### How the biaxial strain in the (0001) plane sets the volume per atom of La2Te2S (R-3m)

Using HSE06+D3 in VASP 6.6.1, we will search for the biaxial strain in the (0001) plane at which the volume per atom of La2Te2S (R-3m) comes to 35.633 Å³, allowing a deviation of 0.100 Å³. You cannot pick any value you like here. Runs are possible at -3, -1.5, 0, +1.5 and +3 %, and at no other settings.

As a first run, we take −1.5 %. This gives 35.011 Å³. So far the value is too low. Since stretching a crystal usually gives it more volume, the next setting should lie on the side this points to, so we try 0 %. It gives 35.681 Å³. This result is close enough to the target of 35.633 Å³, and the search stops here after two runs.